Search among 9 crystals that contain aluminium for an elastic constant C33 of 270.5 GPa, within 7.0 GPa. Each candidate is calculated separately with MACE-MPA-0, using MACE 0.3.16. From earlier calculations, the formation energy of every candidate is known. The values are:

| candidate | formation energy (eV/atom) |
|---|---|
| Al3Co (P4/mmm) | -0.2683 |
| HfAl8Co4 (I4/mmm) | -0.4894 |
| Al2NiAg (R-3m) | -0.2076 |
| Al2CuRh3 (P4/mmm) | -0.7459 |
| Al2Ga2InSb5 (R3m) | -0.1452 |
| Zn4Al7Ga (R3m) | 0.0560 |
| SrZnAl2As (P3m1) | -0.3012 |
| Al2CoAg (P3m1) | -0.0244 |
| Ce2AlBiO6 (P4/mmm) | -2.3973 |

The choice is guided by earlier results for crystals that contain aluminium: in these, a higher formation energy mostly comes with a lower elastic constant C33. The first candidate is Al2NiAg. Its elastic constant C33 comes out at 215.1 GPa. Too low, so a lower formation energy is chosen: Al2CuRh3, at -0.7459 eV/atom. Result: 274.9 GPa. The tolerance is met, and the search ends with this crystal.